This section searches 10 crystals that contain carbon for an elastic constant C44 of 172.7 GPa, with a tolerance of 7.0 GPa. The calculations use r2SCAN in VASP 6.6.1 and proceed candidate by candidate.

For each candidate, the volume per atom is already known from previous calculations. The table below shows these values.

```
candidate	structure	volume per atom (Å³)
MgSn3C4N8	R-3m	14.676
Hf3AlC2	P6_3/mmc	15.185
Ti3SnC	Pm-3m	15.184
Zr3VC4	Pm-3m	12.147
Zr3TaC4	Pm-3m	12.506
Al4SeCN2	I-42m	13.118
Ta2C	CdI2 type	13.845
Zr4CN3	Pm-3m	12.313
Rb2PtC2	P-3m1	26.323
Hf3MoC4	Pm-3m	11.831
```

Among crystals that contain carbon, a larger volume per atom has in earlier results mostly gone together with a lower elastic constant C44. The search draws on this tendency.

1. The search starts with Hf3AlC2. The result is 126.7 GPa.
2. The next candidate, Zr4CN3, has a smaller volume per atom of 12.313 Å³, since the last result was too low. It gives 142.8 GPa.
3. Too low a result points to a crystal with a smaller volume per atom. The choice is Hf3MoC4, with 11.831 Å³. It yields 188.7 GPa.
4. The result exceeds the target. We therefore turn to Zr3VC4, whose volume per atom of 12.147 Å³ is larger. Its value is 168.6 GPa.

This value is close enough to the target of 172.7 GPa. The search among the crystals ends here.